## Finding the biaxial strain in the (001) plane that gives Zr2VRu3Si3 (Amm2) the wanted maximum atomic spin moment

We want the biaxial strain in the (001) plane at which Zr2VRu3Si3 (Amm2) has a maximum atomic spin moment of 0.867 μB, within 0.006 μB. The calculations for this are done with PBEsol in GPAW. Only the settings -1, 0, +1 and +2 % can be used for the runs, so we have to pick from this list.

The calculation at 0 % comes first and gives 0.826 μB. Too low. To see which way the value moves, we need a second run, this time at +1 %. It gives 0.866 μB. Good, that lies within the tolerance of the target value. The search ends here.